We searched 8 crystals of four elements for a volume per atom of 12.137 Å³ (tolerance 0.700 Å³), calculating one candidate after another with r2SCAN in the unnamed code.

The mean atomic mass is already known for each candidate:

```
candidate             mean atomic mass (u)
Al4PS3N (P-6m2)                         28
MgPbAsP (I2_12_12_1)                    84
Cs3RbPt2Cl12 (P-4m2)                    72
MgSiSnO5 (Amm2)                         31
TiSi2SnO8 (Cmmm)                        29
Zr2HfTiSi8 (Cm)                         53
ZnAlCuP2 (Pmmm)                         44
ScAlInN3 (P-3m1)                        38
```

The choice is guided by earlier results for crystals of four elements: in these, a higher mean atomic mass usually comes with a larger volume per atom. The search starts with TiSi2SnO8, giving 9.465 Å³. The result is below the target, so we moved to ScAlInN3, whose mean atomic mass is higher at 38 u. It gives 10.762 Å³. A linear estimate from the last two points suggests a mean atomic mass near 48 u. The closest remaining candidate is ZnAlCuP2, at 44 u, giving 17.760 Å³. No crystal was found. On the evidence gathered and the rule steering the search, the mean atomic mass ought to lie between 38 u and 44 u, and no untried candidate has a mean atomic mass in that range. The best result was ScAlInN3's, at 10.762 Å³.